We determine, through calculations with PET-MAD-S 1.6 in UPET 0.3.1, the share of Te replaced by Se at which the density of CaTe (rock salt) equals 3.92 g/cm³ within 0.03 g/cm³. Runs were possible at 0, 25, 50, 75 and 100 % and at no other settings, which limits the question to these points.

The search opens with a run at 100 %, which gives 3.77 g/cm³. With the first run at a limit of the range and its value too low, the search could move in one direction only. It turned next to 75 %, and the result was 3.91 g/cm³. The value is therefore acceptable, and the search concludes after two runs in total.